**Electron affinity as a selection criterion within films that contain silicon**

Among 12 films that contain silicon, which has an electron affinity of 2.94 eV, within 0.10 eV? To find out, we calculated the electron affinity of one candidate at a time with r2SCAN+rVV10 in the unnamed code. From earlier calculations, the band gap of each candidate is known. We list these values here.

<table>
<tr><th>candidate</th><th>crystal structure</th><th>film</th><th>band gap (eV)</th></tr>
<tr><td>SiC2(11-20)</td><td>P3m1</td><td>8.8 Å</td><td>0.15</td></tr>
<tr><td>SiGe2Pb3C6(10-10)</td><td>P31m</td><td>5.2 Å</td><td>0.20</td></tr>
<tr><td>Sr3SiO(100)</td><td>Pnma</td><td>3.5 Å</td><td>0.22</td></tr>
<tr><td>Si5Ge(11-20)</td><td>P3m1</td><td>3.9 Å, H-capped</td><td>2.37</td></tr>
<tr><td>WSiC2(11-20)</td><td>P3m1</td><td>7.7 Å</td><td>0.18</td></tr>
<tr><td>Si3PbC4(11-20)</td><td>P3m1</td><td>8.1 Å</td><td>0.38</td></tr>
<tr><td>Si5C(100)</td><td>I-4m2</td><td>7.1 Å, H-capped</td><td>0.34</td></tr>
<tr><td>MgSiO3(110)</td><td>Cmcm</td><td>7.7 Å</td><td>3.42</td></tr>
<tr><td>ZrSiO4(101)</td><td>I4_1/a</td><td>12.9 Å</td><td>4.09</td></tr>
<tr><td>ThHfSi2O8(100)</td><td>I-4m2</td><td>10.3 Å</td><td>4.70</td></tr>
<tr><td>Cs2SiF6(110)</td><td>Fm-3m</td><td>12.5 Å</td><td>7.46</td></tr>
<tr><td>Si2Sn(11-20)</td><td>P3m1</td><td>4.1 Å, H-capped</td><td>2.24</td></tr>
</table>

The choice is guided by earlier results for films that contain silicon: those with a larger band gap mostly have a smaller electron affinity. We started with WSiC2(11-20), which gives 4.69 eV. Too high a value calls for a larger band gap. The next candidate is MgSiO3(110), at 3.42 eV, and it gives 2.91 eV. This crystal satisfies the target of 2.94 eV, which ends the search.